**The share of Sr replaced by Ba at which SrF2 (fluorite) reaches the wanted heat capacity at 300 K**

You wanted to know what share of Sr replaced by Ba brings the heat capacity at 300 K of SrF2 (fluorite) to 24.19 J/(K·mol of atoms), give or take 0.04 J/(K·mol of atoms). I ran PET-OMAD-S calculations in UPET to find out. I should mention that I'm limited to 0, 25, 50, 75 and 100 %, and runs at any other setting aren't possible.

I started at 50 %, which gave 23.86 J/(K·mol of atoms). This falls short of the target. With only one point it is unclear in which direction to move, so the next run was at 25 %, which gave 23.60 J/(K·mol of atoms). Drawing a straight line through the last two results gives about 82 % for the target. The closest setting I could use was 75 %, and there the result was 24.04 J/(K·mol of atoms). A linear estimate from the last two points puts the target at roughly 92 %, so the next run was at 100 %, the closest available setting, giving 24.18 J/(K·mol of atoms). This meets the target of 24.19 J/(K·mol of atoms). The answer is therefore 100 %, with 24.18 J/(K·mol of atoms), found in four runs.